This search covers 10 crystals that contain scandium. The goal is an elastic constant C44 of 60 GPa within 3 GPa, and we calculate candidates one at a time using PET-OMAD-S in UPET. From earlier calculations, the formation energy is already known for every candidate:

```
candidate           formation energy (eV/atom)
Sc3NbN4 (Pm-3m)                          -1.94
ScGa3In2N6 (P3m1)                        -0.54
ScAlPd2 (Heusler)                        -0.95
Lu2ScIn9 (P-3m1)                         -0.37
Ba2ScVN4 (P4mm)                          -1.20
Sc2CuSnN4 (P-6m2)                        -0.61
ScTe (NiAs type)                         -1.24
LaScP (I4/mmm)                           -1.06
ScInN2 (P-3m1)                           -0.95
ScIn3 (Cu3Au type)                       -0.37
```

Earlier results for crystals that contain scandium show that those with a higher formation energy mostly have a lower elastic constant C44, which helps choose where to look next. We start with Ba2ScVN4, which gives an elastic constant C44 of 33 GPa. That is too low, so a crystal with a lower formation energy is next: ScTe, whose formation energy is -1.24 eV/atom. It gives 62 GPa. This crystal meets the requirement, which finishes the search after two runs.